### Finding the share of In replaced by Al that gives Ga3InSe4 (P3m1) the wanted lattice parameter a

The question here is what share of In replaced by Al brings the lattice parameter a of Ga3InSe4 (P3m1) to 3.766 Å, to within 0.003 Å. Calculations with PBE+D3(BJ) in GPAW 26.7.0 answer it. The runs are limited to the following settings: 0, 33.3, 66.7 and 100 %.

First run at 0 %: 3.830 Å. The value from the first run is too high, and that run used the end setting of the range. So the only settings worth trying are on the opposite side. With 33.3 % the result is 3.808 Å.

Drawing a straight line through the last two results puts the target near 97 %. I ran the nearest setting, 100 %, and got 3.765 Å. Good enough. The search ends here, after three runs in total.